Determination of the pressure at which BaS (rock salt) attains a specified lattice parameter a

The pressure at which the lattice parameter a of BaS (rock salt) reaches 6.12 Å, within 0.01 Å, is sought. It is determined by calculations with PBEsol in VASP. Calculations are available only at the settings 0, 2, 4 and 6 GPa.

At 2 GPa, a value of 6.25 Å is obtained.

A value that is too high has been obtained up to this point. Given that pressure usually shortens the lattice parameters, the next run is made at 4 GPa. The result is 6.18 Å.

On a straight line through the last two results the target lies near 5.7 GPa. This is approximated by 6 GPa, which gives 6.12 Å.

The target of 6.12 Å is thus reached within the tolerance, and the search ends here.